The goal is a lattice parameter a of 4.34 Å for SrZn2Sb2 (P-3m1), give or take 0.01 Å. The question is what pressure gets there. We use PBEsol calculations in GPAW to find out. Runs were possible at a fixed set of settings only. These were 0, 2, 4, 6 and 8 GPa.

We start at 8 GPa. The result is 4.31 Å.

The search tries 6 GPa next and gets 4.34 Å. The reason for this choice is simple. The value was too low, and pressure usually shortens the lattice parameters. That meets the target of 4.34 Å, so the search is over.